## Which of the crystals of 5 elements has the wanted effective electron mass

The aim is to find, among 16 crystals of 5 elements, one with an effective electron mass of 0.436 mₑ, within a tolerance of 0.080 mₑ. The calculations use r2SCAN in VASP and are done one candidate at a time.

For each candidate, the band gap from earlier calculations is as follows.

```
candidate       structure  band gap (eV)
Be2SiSnSbAs3           P1          0.559
NaScHfTiO6          F-43m          1.457
NaLiTaNbSe6            Cm          1.063
NbAlSiGeO8          I-4m2          3.786
Zn2CdHgTe2Se2        Cmm2          0.568
ScAlGaIn3N6            Cm          1.393
Mg3Zn2Cd5Se4S6         P1          1.825
YSc4Al4GaN10           C2          1.429
Al2GaIn5Sb2P6        Fmm2          0.733
CdHgPbTe2Se            Cm          0.891
La3YTa2Nb2O16          C2          4.208
Cs4GeSnI7Cl5           P1          0.844
HfAlGaMoO8             Cm          1.964
AlGa7In4As6P6          P1          0.754
Zn6Cd6Te2SeS9        P31m          1.170
Al2Ga3In2BP8           Pm          1.048
```

Earlier results for crystals of 5 elements show that those with a larger band gap mostly have a larger effective electron mass. This guides the choice of the next candidate.

The search begins with Al2GaIn5Sb2P6, and the result is 0.103 mₑ. The value lies below the target. The next candidate, Zn6Cd6Te2SeS9, has a larger band gap of 1.170 eV and yields 0.158 mₑ. The last two results, joined by a straight line, suggest a band gap of about 3.379 eV. Among those left, NbAlSiGeO8 (3.786 eV) is closest. The result is 1.920 mₑ. A straight line through the two latest results meets the target at a band gap of about 1.583 eV, so the next candidate is NaScHfTiO6, at 1.457 eV. It yields 0.758 mₑ. The result lies above the target, so the search moves to a smaller band gap. ScAlGaIn3N6, at 1.393 eV, gives 0.201 mₑ. Since the value falls short of the target, YSc4Al4GaN10 was taken next because of its larger band gap of 1.429 eV. The result is 0.467 mₑ. That matches the target of 0.436 mₑ, so this crystal is the one sought.